To find the share of Si replaced by Sb for which the lattice parameter b of PtSi (Pnma) equals 3.671 Å within 0.003 Å, we run a series of PBEsol calculations in VASP 6.6.1. The choice is restricted to the settings 0, 6.25, 12.5 and 25 %, since runs are possible at these values only.

The search begins at 0 %, with a result of 3.610 Å. Next came 6.25 %, which gave 3.624 Å. It was chosen because the first run, made at the outermost setting, had produced a value that was too low, leaving only the settings on one side. A linear estimate through the two most recent results points to about 27.2 %. At 25 %, the nearest setting available, we get 3.671 Å. This run meets the target. At 25 % we obtain 3.671 Å, and the search ends after three runs.